## Adjusting biaxial strain in the (0001) plane to reach a target band gap in AlInO3 (R32)

To find the biaxial strain in the (0001) plane at which AlInO3 (R32) has a band gap of 4.408 eV within 0.020 eV, runs at several settings are calculated with HSE06@PBE in GPAW. All structures used here had previously been relaxed with PBEsol. Calculations are available only at -4.5, -3, -1.5 and 0 %.

The calculation at 0 %, the first in the series, gives 4.192 eV. The search began at the end of the range of settings, where the result came out too low. This leaves settings on one side only. With -1.5 % the calculation gives 4.408 eV. Since the value is now within the tolerance, no further runs are needed. The search took two runs in all.